### Determination of the strain along [010] under uniaxial stress that sets the volume per atom of Zr3Ti3C2N4 (Cm)

The task is to find the strain along [010] under uniaxial stress at which the volume per atom of Zr3Ti3C2N4 (Cm) reaches 11.031 Å³, within 0.009 Å³. This is determined by calculations with PBEsol in VASP 6.6.1. Permitted settings for the runs: 0, +1, +2 and +3 %.

A first calculation at +2 % yields 10.971 Å³.

Given that the present value is too low and that stretching a crystal usually gives it more volume, the appropriate next setting is +3 %. It gives 11.030 Å³.

This meets the target of 11.031 Å³ within the tolerance, and the search stops here.